Target: a change in volume per atom of -5.727 % for ZnCrFeHg (P4mm), give or take 0.200 %. The setting to find is the pressure. Calculations are done with PBEsol in GPAW. The available settings are 2, 4, 6 and 8 GPa. There are no runs at any other setting.

The first run is at 2 GPa and gives -1.570 %. We started at one end of the settings and landed too high. So the search continues on the only side left, with 6 GPa, giving -4.483 %.

Draw a straight line through the last two points: it hits the target near 7.7 GPa. We take 8 GPa, the closest setting, and get -5.754 %. That is within the tolerance, so the search stops here.